The goal is a mean nearest-neighbour distance of 3.275 Å for Rb2S (antifluorite), with a tolerance of 0.010 Å, and the setting we vary is the pressure. Each run is a PBE calculation in VASP. Runs exist for 0, 1.5, 3 and 6 GPa. Those are the only settings we can pick from.

The first run, at 0 GPa, gives 3.393 Å. The current value is too high. It is known that pressure usually brings the atoms closer together. Following that, the next setting is 1.5 GPa, with a result of 3.304 Å. We moved in the right direction but fell short, so the next run is further on, at 3 GPa, giving 3.238 Å. Neither 1.5 GPa nor 3 GPa gives a result within the tolerance of the goal, even though 3.275 Å lies between them and they are neighbours. The closer one is 1.5 GPa, which gives 3.304 Å. Interpolating linearly between the two results, we would expect to reach the target at about 2.2 GPa.

The table below gathers the runs we just walked through, listed in the order they were done.

| pressure (GPa) | mean nearest-neighbour distance (Å) |
|---|---|
| 0 | 3.393 |
| 1.5 | 3.304 |
| 3 | 3.238 |